Locating a desired band gap among crystals of space group R3

This section looks among 11 crystals of space group R3 for one whose band gap lies within 0.10 eV of 1.34 eV. Each candidate was calculated in turn with PBEsol in CP2K 2026.2. For each candidate, the formation energy was already available from earlier calculations. These values are as follows.

| candidate | formation energy (eV/atom) |
|---|---|
| MgZnSn2O6 | -1.732 |
| NbCr2AlSe6 | -0.603 |
| ScCr2CuSe6 | -0.693 |
| Lu2MgHfO6 | -3.426 |
| MgZnGeSnO6 | -1.789 |
| Co3PtSi4 | -0.535 |
| NbCr2AlS6 | -0.928 |
| Nb2SnO6 | -2.390 |
| Mg2TiSiO6 | -2.877 |
| AlIn3O6 | -1.904 |
| NbCr2AlTe6 | -0.223 |

Among crystals of space group R3, a higher formation energy has mostly gone with a smaller band gap in earlier results. This guided the choice of candidates.

1. I began with NbCr2AlSe6, which gave 0.00 eV.
2. With the result too low, a lower formation energy was called for, and MgZnSn2O6 (-1.732 eV/atom) came next, giving 1.48 eV.
3. With the result too high, a higher formation energy was called for, and NbCr2AlS6 (-0.928 eV/atom) came next, giving 0.00 eV.

The results and the search rule place the wanted crystal at a formation energy between -1.732 eV/atom and -0.928 eV/atom. Because no untried candidate lies in that range, the search ends here after three runs. Of the crystals computed, MgZnSn2O6 came nearest, at 1.48 eV.